Let us find the biaxial strain in the (0001) plane at which Zn2NCl (P3m1) reaches a mean nearest-neighbour distance of 2.0511 Å, to within 0.0010 Å. We try settings one at a time, calculating each with VASP 6.6.1 at the PBE+D3(BJ) level. Keep in mind that results can be obtained for -1, 0, +1 and +2 % only, so those are the settings we can check.

Our first try is at +1 %, and it comes out at 2.0612 Å. The value so far is too high. Since stretching a crystal usually moves its atoms apart, the next setting should be -1 %. It gives 2.0479 Å. The target lies between the results at -1 % and +1 %, so we try 0 %, which lies between them. It gives 2.0546 Å. Neither -1 % nor 0 % gives a result within the tolerance, although the target of 2.0511 Å lies between them and they are neighbouring settings. The nearer one is -1 %, at 2.0479 Å. If we join the two results with a straight line, the target is reached at about -0.5 %.